A formation energy of -0.95 eV/atom, within 0.09 eV/atom, is sought among 9 crystals of three elements. The formation energy of each candidate is obtained separately from a SevenNet-0 calculation in SevenNet 0.13.0. The table below lists the mean nearest-neighbour distance for each candidate, taken from earlier calculations.

| candidate | structure | mean nearest-neighbour distance (Å) |
|---|---|---|
| HfTa3O8 | P4/mmm | 2.17 |
| TaNbN2 | Amm2 | 2.23 |
| LaScSi | I4/mmm | 3.00 |
| NaBiTe2 | R-3m | 3.20 |
| Rb3AgO2 | R-3c | 2.46 |
| SiGeO4 | Pnc2 | 1.80 |
| ZrHfO4 | Pmc2_1 | 2.01 |
| Fe2Rh2N | P4/mmm | 2.10 |
| TiTaO4 | Cmmm | 2.02 |

Within crystals of three elements, previous results suggest that a larger mean nearest-neighbour distance usually comes with a higher formation energy, so the mean nearest-neighbour distance serves as a guide.

Starting with SiGeO4, the calculation gives -2.08 eV/atom.

The value is too low, which points to a larger mean nearest-neighbour distance. The next choice, TaNbN2 at 2.23 Å, yields -1.02 eV/atom.

The target of -0.95 eV/atom is met by TaNbN2, at -1.02 eV/atom, after two runs in total.